The goal is a Fermi velocity of 2.206 ×10⁵ m/s for NiCuRu (Imm2), with a tolerance of 0.004 ×10⁵ m/s. We vary the pressure and calculate each case with r2SCAN in VASP 6.6.1. Only a fixed set of settings can be run: 0, 2.5, 5, 7.5 and 10 GPa.

At 0 GPa, the starting point, the value comes out as 2.130 ×10⁵ m/s. The opening run, at one extreme of the settings, fell short of the target. Because of this, only settings on one side are left. We try 5 GPa next and obtain 2.175 ×10⁵ m/s.

From the last two points, a straight line predicts the target at roughly 8.4 GPa. At 7.5 GPa, the nearest available setting, we get 2.196 ×10⁵ m/s. Still short of the target, we push on in the same direction. At 10 GPa the value is 2.217 ×10⁵ m/s. We have now tried 7.5 GPa and 10 GPa, which sit next to each other among the settings. Their results lie on either side of 2.206 ×10⁵ m/s, but neither is close enough. The best we can report is 7.5 GPa, with 2.196 ×10⁵ m/s. A straight line between the two points meets the target at roughly 8.7 GPa.

For reference, all of these runs are collected in the table that follows. They appear in the order in which they were carried out.

```
pressure (GPa)  mean Fermi velocity (×10⁵ m/s)
0                                        2.130
5                                        2.175
7.5                                      2.196
10                                       2.217
```